For GeSe (single layer), the biaxial strain in its plane is to be found at which the band gap equals 0.947 eV within 0.010 eV. Runs are made with PBE in PySCF 2.15.1. Structural relaxation was carried out in advance with PBEsol. The available settings are restricted to -0.8, 0, +0.8 and +1.6 %.

The initial run is carried out at 0 % and gives 0.912 eV.

Too low a value is obtained, and with one run alone the direction cannot be judged. A second run at -0.8 % gives 0.795 eV.

The direction was wrong, and the setting is therefore moved to the other side, to +0.8 %. This gives 0.978 eV.

The search ends without a suitable setting. The neighbouring settings 0 % and +0.8 % give results on either side of the target, 0.947 eV, and both lie outside the tolerance. The nearest result, 0.978 eV, belongs to +0.8 %. Linear interpolation places the target at about +0.42 %.